### Crystals of two elements screened for a given entropy at 298 K

The task was to find which of 11 crystals of two elements had an entropy at 298 K of 28 J/(K·mol of atoms), within 1 J/(K·mol of atoms). The entropy at 298 K was calculated with PBEsol in VASP 6.6.1 for one candidate at a time.

The table below gives the mean nearest-neighbour distance for each candidate, taken from calculations made earlier.

```
candidate           mean nearest-neighbour distance (Å)
Ta2Si (I4/mcm)                                    2.587
LuB2 (P6/mmm)                                     2.106
MgHg (CsCl type)                                  2.977
NbZn3 (Cu3Au type)                                2.742
LiAu3 (Cu3Au type)                                2.817
CuPt3 (Cu3Au type)                                2.716
SrCa3 (Cu3Au type)                                3.939
LiI (wurtzite)                                    2.743
InNi (CsCl type)                                  2.686
MgSe (R3m)                                        2.569
AlRu (CsCl type)                                  2.577
```

For crystals of two elements, earlier results had shown that the mean nearest-neighbour distance and the entropy at 298 K mostly rose together, with a larger mean nearest-neighbour distance giving a higher entropy at 298 K. We relied on this when choosing.

The first candidate was LiI, whose entropy at 298 K came out at 41 J/(K·mol of atoms). The result was above the target, and we moved to a smaller mean nearest-neighbour distance with LuB2 (2.106 Å), which gave 17 J/(K·mol of atoms). A straight line through the last two results put the target at a mean nearest-neighbour distance of about 2.398 Å. Of the candidates left, MgSe came nearest, at 2.569 Å, and it gave 33 J/(K·mol of atoms). After three runs, the search was stopped. The results and the search rule placed the mean nearest-neighbour distance of the wanted crystal between 2.106 Å and 2.569 Å, and no remaining candidate had a value there. Of the crystals computed, MgSe came closest, with 33 J/(K·mol of atoms) against the target of 28 J/(K·mol of atoms).